We ask at which biaxial strain in the (001) plane the strain normal to the plane of Si2GeSn (P-4m2) reaches 0.7 %, within 0.2 %, and answer this with calculations using LDA in GPAW. We restrict the runs to -2, -1, +1 and +2 %, and no intermediate settings are computed.

The search starts at +2 %, where the result is -1.7 %.

The search now has a value that is too low. Because a crystal that is stretched in a plane usually gets thinner across it, it turns to -1 %, and this run produces 0.8 %. This is within the tolerance of the target value, so the search ends.